The volume per atom of SeS (P2) is to reach 21.361 Å³, within 0.200 Å³, by a suitable choice of pressure. Calculations with PET-OMat-S+D3(BJ) in UPET find it. The search is restricted to 0, 1.5, 3 and 4.5 GPa, since no other settings can be run.

The first run, at 0 GPa, gives 24.402 Å³.

So far the result is too high, and pressure lowers the volume per atom. This points to 1.5 GPa, which gives 22.548 Å³.

Drawing a straight line through the last two points puts the target near 2.5 GPa. We run the nearest setting, 3 GPa, and get 21.397 Å³.

The result meets the target 21.361 Å³ within the tolerance, so no further run is needed.